One candidate at a time, PBE calculations in FLEUR give the density of states near the Fermi level of 10 crystals of space group P-3m1 that contain ruthenium, until one reaches 0.996 states/eV per atom within 0.030 states/eV per atom. The crystal structures were relaxed beforehand with a different method, PBEsol. Each candidate's mean atomic mass is available in advance and appears in the table below.

| candidate | mean atomic mass (u) |
|---|---|
| PtRu2 | 132.4 |
| Ti2RuC2N | 39.1 |
| ZrRuN2 | 55.1 |
| RhRu2 | 101.7 |
| NbAl2Ru3 | 75.0 |
| CoIr2Ru3 | 124.4 |
| TiAl2Ru3 | 67.5 |
| Co2RuSi6 | 43.0 |
| Al2CuRu3 | 70.1 |
| Ni2RuSi6 | 43.0 |

In crystals of space group P-3m1 that contain ruthenium, the density of states near the Fermi level is mostly higher when the mean atomic mass is higher, as earlier results show. The search uses this trend to pick candidates.

1. For NbAl2Ru3, the first candidate, the result is 0.447 states/eV per atom.
2. To raise the result, the search moves to a higher mean atomic mass, choosing CoIr2Ru3 (124.4 u). Its result is 1.056 states/eV per atom.
3. The result is too high, so the next candidate has a lower mean atomic mass: RhRu2, with 101.7 u. It gives 0.983 states/eV per atom.

The value meets the target 0.996 states/eV per atom within the tolerance, so this crystal is the result of the search.